The aim here is to find the thickness of a film with (001) faces at which MoGe2 (Pnma) has a density of states near the Fermi level of 0.83 states/eV per atom, within 0.03 states/eV per atom. The density of states near the Fermi level was calculated with PBEsol in VASP. Only the settings 4.3, 8.5, 12.8 and 17.1 Å are accessible in these calculations.

At 8.5 Å, the first calculation yields 0.49 states/eV per atom. The value is below the target. Since one run alone cannot tell us which way to go, we tried 17.1 Å next and obtained 0.31 states/eV per atom. The change was in the wrong direction, so we tried 4.3 Å, on the opposite side. This gives 0.81 states/eV per atom. The result falls within the tolerance, which completes the search after three runs.